Finding the strain along [001] under uniaxial stress at which InSb (zinc blende) reaches a target uniaxial stress

We look for the strain along [001] under uniaxial stress that brings the uniaxial stress of InSb (zinc blende) to -0.36 GPa (tolerance 0.07 GPa), calculating with PBE in VASP 6.6.1. The available settings are -2, -1, +1 and +2 %, and no others.

Run one is at -2 % and yields -0.66 GPa. So far the result is too low. We know that more stretching needs more tensile stress. That points to -1 %, which gives -0.32 GPa. That matches -0.36 GPa within the tolerance, so no more runs are needed.